Adjustment of number of layers to obtain a prescribed band gap for WMoS4 (Pmma)

This section describes a search for the number of layers that brings the band gap of WMoS4 (Pmma) to 0.993 eV, with a tolerance of 0.020 eV. All runs use PBE+D3(BJ) in VASP 6.6.1. Runs are possible at the following settings only: 1, 2, 3 and 4 layers.

The search is started at 2 layers, where 1.202 eV is found.

With the value too high and the direction unknown, the next run is placed at 1 layer, where 1.796 eV is found.

The direction of the last step was incorrect. A run in the opposite direction, at 3 layers, gives 1.002 eV.

This result is accepted as within the tolerance, and the search is concluded.